## Search for the pressure that yields a target volume per atom in Co7Pd6Pt (P4/mmm)

The pressure at which the volume per atom of Co7Pd6Pt (P4/mmm) reaches 12.23 Å³, within 0.04 Å³, is determined from EAM calculations performed with LAMMPS. The accessible settings were limited to 0, 4, 8, 12 and 16 GPa, and no intermediate values were considered.

The search is started at 4 GPa, where 12.86 Å³ is obtained. Because pressure lowers the volume per atom and the current value was too high, 8 GPa was chosen for the next run, giving 12.63 Å³.

Linear estimation based on the last two runs gives a setting of about 15.0 GPa. The run at 16 GPa, the closest available, results in 12.22 Å³. The tolerance is therefore satisfied, and the search was completed after three runs.